## Crystals of four elements screened for a target band gap

The aim is to identify, among 13 crystals of four elements, one with a band gap of 0.9 eV (within 0.1 eV), calculating candidates one after another with r2SCAN in VASP 6.6.1. For every crystal, the structure entering these calculations had first been relaxed with PBEsol. The mean atomic mass is already known for every candidate and is listed below.

| candidate | structure | mean atomic mass (u) |
|---|---|---|
| Mg2ZnCdO4 | P4/mmm | 36.30 |
| AlSb2AsP2 | I-4m2 | 67.90 |
| SiGe2SnO8 | C2 | 35.00 |
| Ni6Ir2Si3Ge | Pm | 74.46 |
| NbMo2CN2 | P-6m2 | 54.14 |
| ZrPtSn3S7 | I4mm | 72.24 |
| YAl4BN6 | P3m1 | 24.31 |
| MgZnSi2O6 | R3 | 24.18 |
| LaNi2SiGe | I4mm | 71.40 |
| Ga2CuAgO4 | P-6m2 | 46.86 |
| NbTl3Se2S2 | Fmm2 | 116.01 |
| YGaInN3 | C2/m | 52.58 |
| TaWMo2N4 | P3m1 | 76.59 |

Among crystals of four elements, a higher mean atomic mass has mostly gone with a smaller band gap in earlier results, and the choice of candidates follows this trend.

The search opens with YAl4BN6, whose band gap comes out at 2.4 eV.

As the value is above the target, Ga2CuAgO4 is chosen next for its higher mean atomic mass of 46.86 u, and it gives 0.7 eV.

A linear estimate from the last two results places the target near a mean atomic mass of 44.21 u, so Mg2ZnCdO4, at 36.30 u the closest among those left, is calculated next. It yields 0.9 eV.

Because this result lies within the tolerance, this crystal is the one sought, identified after three runs.